# Finding the biaxial strain in the (0001) plane that gives GaAl3N4 (P3m1) the wanted band gap

Here we search for the biaxial strain in the (0001) plane that gives GaAl3N4 (P3m1) a band gap of 3.277 eV, within 0.020 eV. Each run is a calculation with PW91 in SIESTA. We can only run the calculations at the following settings: -1.5, 0, +1.5 and +3 %. Values in between are not available.

The first run, at 0 %, gives 3.235 eV. Too low. To see which way the value moves, we need a second run, this time at +3 %. It gives 2.818 eV. That moved the value away from the target. So we turn around and try -1.5 %, which gives 3.289 eV. We have hit the target of 3.277 eV closely enough, so no more runs are needed. In total the search took three runs.